Which of the crystals that contain selenium came closest to the wanted effective hole mass

Which of 8 crystals that contain selenium had an effective hole mass of 0.25 mₑ, within 0.01 mₑ? To find out, we calculated the effective hole mass of one candidate at a time, using PBE in FLEUR MaX-R8.1. We did not relax the structures in this step. They had already been relaxed with r2SCAN. Before starting, we collected the band gap of every candidate from earlier calculations, as shown in the following table.

```json
[
  {"candidate": "TlAg3Se2", "structure": "C2/m", "band gap (eV)": 0.4},
  {"candidate": "Y3BiSe2O4", "structure": "Amm2", "band gap (eV)": 1.7},
  {"candidate": "ScTlSe2", "structure": "R-3m", "band gap (eV)": 0.6},
  {"candidate": "SrSe", "structure": "rock salt", "band gap (eV)": 2.2},
  {"candidate": "LiAsSe2", "structure": "C2/m", "band gap (eV)": 0.4},
  {"candidate": "RbAgSe", "structure": "half-Heusler", "band gap (eV)": 0.4},
  {"candidate": "CdPbSe2", "structure": "P-4m2", "band gap (eV)": 0.8},
  {"candidate": "MgPb2SeS2", "structure": "I4/mmm", "band gap (eV)": 1.0}
]
```

We used a trend seen in earlier results for crystals that contain selenium: those with a larger band gap mostly had a larger effective hole mass. This guided which candidate we picked.

We began with MgPb2SeS2 and obtained an effective hole mass of 0.42 mₑ.

Since the value was too high, the next candidate needed a smaller band gap. We took TlAg3Se2 (0.4 eV), which gave 0.26 mₑ.

This was the crystal we had been looking for, so the search stopped here.